For PtTe (R-3m), the share of Te replaced by Se is sought that gives a volume per atom of 20.8 Å³ to within 0.2 Å³. Each setting is evaluated with r2SCAN+D3(BJ) in VASP. Because the runs were restricted to 0, 12.5, 62.5, 87.5 and 100 %, intermediate settings are not considered here.

The first run, at 87.5 %, gives 20.0 Å³. This is below the target, and a single run does not show in which direction to move, so a second run is made at 12.5 %. It gives 22.4 Å³. The last two runs, joined by a straight line, point to roughly 62 %. Since 62.5 % is the nearest setting available, it is calculated next and gives 20.8 Å³. That value is acceptable, and the search is complete.

The runs described above are listed below in the order in which they were carried out.

| share replaced (%) | volume per atom (Å³) |
|---|---|
| 87.5 | 20.0 |
| 12.5 | 22.4 |
| 62.5 | 20.8 |